### Number of layers and the electron affinity of PbBr2 (R-3m)

The search described here concerns the number of layers at which the electron affinity of PbBr2 (R-3m) attains 4.449 eV, allowing a deviation of 0.006 eV. It relies on calculations with rVV10, run in the unnamed code. Calculations can be performed only at the following settings: 1, 2, 3 and 5 layers.

The first run, at 3 layers, gives 4.548 eV. This value is too high, and a single run does not indicate in which direction to proceed. A second run is therefore made at 5 layers, giving 4.569 eV. The last step went in the wrong direction. The next run is therefore made at 1 layer, on the other side, and gives 4.453 eV. The target is thereby reached within the tolerance, and the search closes after three runs.